Finding the pressure that gives In2Ge2O7 (Fd-3m) the wanted lattice parameter a

Here the target is a lattice parameter a of 9.741 Å for In2Ge2O7 (Fd-3m), within 0.003 Å, and the quantity we vary is the pressure. Calculations are done with PBEsol in VASP 6.6.1. Keep in mind that calculations are available only at 0, 1.5, 3 and 4.5 GPa, so the answer has to be one of these settings.

At 0 GPa, the first calculation yields 9.766 Å.

So far the result is too high. Recall that pressure usually shortens the lattice parameters. Following that, we try 3 GPa next and obtain 9.721 Å.

The linear estimate through the last two runs is about 1.7 GPa. At 1.5 GPa, the nearest setting available, the result is 9.743 Å.

That is within the tolerance, which ends the search after three runs.